Here the search is over 11 crystals of space group Pm for a minimum direct gap of 0.991 eV, allowing 0.030 eV. The calculations are done one at a time with PBE+D3(BJ) in GPAW.

For each candidate we already have the formation energy from earlier calculations:

```
candidate    formation energy (eV/atom)
Ga2In2TeSe3                       -0.44
WMo3Se4S4                         -0.83
GeSn3Se3S5                        -0.41
Bi3SbTe5Se                        -0.21
Mo4Se7S                           -0.72
TaGaAs2Br2                        -0.40
Al8Te2Se5S                        -0.57
BiSb3Te2Se4                       -0.22
HfPtSe2S2                         -0.89
W4Se7S                            -0.61
W3MoTe3Se4S                       -0.45
```

In crystals of space group Pm, the formation energy and minimum direct gap have tended to move in opposite directions in earlier results: a higher formation energy mostly means a smaller minimum direct gap. That guides the search.

I started with W3MoTe3Se4S, whose minimum direct gap comes out as 0.811 eV. The value is below the target. A crystal with a lower formation energy is needed, so I took Al8Te2Se5S (formation energy of -0.57 eV/atom), and it gives 0.991 eV. That is within tolerance, so this crystal is the answer to the search.